**Volume per atom of TaAs (I4_1md) as a function of biaxial strain in the (001) plane**

The biaxial strain in the (001) plane at which the volume per atom of TaAs (I4_1md) comes to 16.824 Å³, within 0.020 Å³, is sought. Calculations were performed with LDA in VASP. No settings other than -2.25, -1.5, -0.75 and 0 % were considered in the calculations.

The search is started at -1.5 %, where 16.612 Å³ is obtained.
The next run used 0 %, which gave 16.830 Å³. This setting was chosen on the side indicated by physics, since stretching a crystal usually gives it more volume and the preceding value was too low.
This value lies within the tolerance, so the search was concluded after two runs.